**Finding the strain along [111] under uniaxial stress that gives AlP (zinc blende) a chosen mean nearest-neighbour distance**

The task is to find the strain along [111] under uniaxial stress at which AlP (zinc blende) has a mean nearest-neighbour distance of 2.3556 Å, within 0.0008 Å, using PBEsol in Quantum ESPRESSO. The choice is limited to -1, 0, +1 and +2 %, since runs are possible only there.

A first run at 0 % yields 2.3675 Å.
So far the result is too high, and stretching a crystal usually moves its atoms apart. The search therefore continues with -1 %, giving 2.3561 Å.
This is within the tolerance, so the search ends after two runs.